## A target mean nearest-neighbour distance for AlBPN (P3m1): search over the pressure

For AlBPN (P3m1), a mean nearest-neighbour distance of 1.764 Å is wanted, within 0.001 Å. The pressure that gives it is found from WC calculations in Quantum ESPRESSO. The runs are limited to 0, 2, 4 and 8 GPa.

First, 0 GPa is tried. It gives 1.768 Å. The present value is too high. The side to search is set by a known relation: pressure usually brings the atoms closer together. Accordingly 4 GPa is used. It yields 1.757 Å.

The target is placed at about 1.5 GPa by a straight line through the last two runs. The run at 2 GPa, the nearest setting, gives 1.762 Å. No setting meets the tolerance. The target of 1.764 Å lies between the results of 0 GPa and 2 GPa, which are neighbours among the available settings. Neither result is close enough. The nearest is obtained with 2 GPa, at 1.762 Å. A straight line between the two results reaches the target at about 1.3 GPa.